# Searching crystals of space group P1 for a given mean nearest-neighbour distance

Target: a mean nearest-neighbour distance of 3.089 Å, within 0.040 Å. Candidates: 12 crystals of space group P1. Each is calculated in turn with MACE-MPA-0 in MACE 0.3.16.

Known mean atomic mass of the candidates:

```
candidate       mean atomic mass (u)
ScGaSiGeO7                        30
W2MoTeO12                         49
RbK3Sn2I12                       109
Li4Ge3SnN4O4                      30
Si2As3PO14                        27
ScInSiSnO7                        38
Al3GaIn6B2Sb12                    97
TaNbO5                            51
Ga2In4As3P3                       76
MgZnCd2O4                         47
Cu2HgGeS4                         66
SiGe3O8                           31
```

Among crystals of space group P1, a higher mean atomic mass has mostly gone with a larger mean nearest-neighbour distance in earlier results. The choice follows this trend.

First: W2MoTeO12. Result: 1.873 Å. The result falls short of the target, so a crystal with a higher mean atomic mass follows. RbK3Sn2I12, with 109 u, gives 3.083 Å. That matches 3.089 Å within the tolerance. The search stops after two runs.